Which of 10 crystals of space group C2 that contain selenium has a minimum direct gap of 1.4 eV, within 0.1 eV? The minimum direct gap is calculated with r2SCAN in VASP, one candidate at a time.

Earlier calculations provide these mean nearest-neighbour distances for the candidates:

```
candidate	mean nearest-neighbour distance (Å)
ZrSeS	2.61
ZrGeSn2Se4S4	2.38
HfSnTe2Se2	2.60
CdCu2GeSe2S2	2.34
SiGeSn2Se4S4	2.27
Sn4Se7S	2.52
ZnIn4CdSe8	2.56
Mg4Hg2Te4SeS	2.67
Si4Se7S	2.25
ZnAl4CdSe8	2.42
```

The choice draws on earlier results for crystals of space group C2 that contain selenium: there, a larger mean nearest-neighbour distance usually comes with a smaller minimum direct gap.

The first candidate is HfSnTe2Se2, with a minimum direct gap of 0.7 eV.

Too low, so the search moves to a smaller mean nearest-neighbour distance and takes Sn4Se7S (2.52 Å), which yields 1.8 eV.

Drawing a straight line through the two latest points gives a mean nearest-neighbour distance near 2.55 Å, so ZnIn4CdSe8 (2.56 Å) is next. It gives 1.4 eV.

With this result, the crystal sought is found after three runs.